**Biaxial strain in the (001) plane needed for a given mean nearest-neighbour distance in Al4CoNiPt2 (Amm2)**

This search varies the biaxial strain in the (001) plane for Al4CoNiPt2 (Amm2). The target is a mean nearest-neighbour distance of 2.5114 Å, give or take 0.0006 Å. The calculations use PBEsol in VASP. The runs are limited to 0, +1.5, +3 and +4.5 %.

A run at +1.5 % comes first. It gives 2.5102 Å. The value is below the target. The direction is not yet known, so a second run follows at +3 %. It gives 2.5042 Å.

The result moved away from the target. Reversing the direction, we run at 0 % and get 2.5132 Å. Neither 0 % nor +1.5 % gives a result within the tolerance. Their results lie on either side of 2.5114 Å. Of the two, +1.5 % comes closer, with 2.5102 Å. A straight line through both results meets the target at about +0.9 %.